This experiment searches 10 crystals that contain germanium for a density of 3.2 g/cm³, allowing 0.1 g/cm³ either way. Each candidate is calculated separately with CHGNet 0.3.0+D3(BJ), using the chgnet package. Known values of the mean atomic mass for the candidates are as follows.

```
candidate	structure	mean atomic mass (u)
SiGeO4	Pc	27.45
SiGe	zinc blende	50.36
GeO2	P6_3/mmc	34.88
TiGeN2O	Cc	32.90
BaAlGeH	P3m1	59.49
GeSn3O8	C2/m	46.40
ZnCu2GeSe4	I-42m	72.62
TiGeO4	P-42_1m	30.75
SiGeO4	P6_3	27.45
Ge3SnO8	P2/m	38.72
```

For crystals that contain germanium, earlier results suggest that the mean atomic mass and the density mostly rise together. Candidates with a higher mean atomic mass are therefore expected to have a higher density. TiGeO4 is calculated first, and its density is 5.1 g/cm³. The value is too high. We move to a lower mean atomic mass and take SiGeO4 (Pc) (27.45 u), which gives 3.2 g/cm³. The deviation is within the tolerance. The crystal sought has therefore been found after two runs.